**Search over biaxial strain in the (0001) plane for a set in-plane stress of GeSnSe2 (R-3m)**

The in-plane stress of GeSnSe2 (R-3m) should come to 0.10 GPa (tolerance 0.04 GPa). The biaxial strain in the (0001) plane is varied, and each setting is calculated with CHGNet 0.3.0 in the chgnet package. The available settings are -2.4, -1.2, +1.2 and +2.4 %, and no others can be run.

Beginning with +2.4 %, the value comes out at 0.27 GPa. So far the value is too high. Known from physics: more stretching needs more tensile stress. Next run uses +1.2 % and gives 0.11 GPa. Done after two runs. The setting +1.2 % gives 0.11 GPa.